This record addresses the following question: which of 9 crystals of space group Amm2 has a maximum zone-centre phonon frequency without LO shift of 1014.47 cm⁻¹, within 20.00 cm⁻¹? The maximum zone-centre phonon frequency without LO shift is calculated for one candidate at a time with MACE-MPA-0 in MACE 0.3.16.

The volume per atom of each candidate is known from earlier calculations and is listed below.

| candidate | volume per atom (Å³) |
|---|---|
| Hf4Ti4CN7 | 10.8 |
| GeSiO3 | 12.6 |
| CaZn3S4 | 23.9 |
| WMo5C6 | 10.3 |
| TiTaN2 | 10.3 |
| GeSn4C3 | 19.1 |
| PtWMoSi3 | 14.3 |
| SrHf2PbSe6 | 27.5 |
| TaNiH | 10.2 |

Earlier results for crystals of space group Amm2 show that those with a larger volume per atom mostly have a lower maximum zone-centre phonon frequency without LO shift. This guides the choice of the next candidate.

Calculated first, GeSiO3 has a maximum zone-centre phonon frequency without LO shift of 869.91 cm⁻¹. This result is too low. A crystal with a smaller volume per atom is therefore next. This is TaNiH, with a volume per atom of 10.2 Å³. It gives 1021.31 cm⁻¹. As the result falls within the tolerance, this crystal is the one the search was for.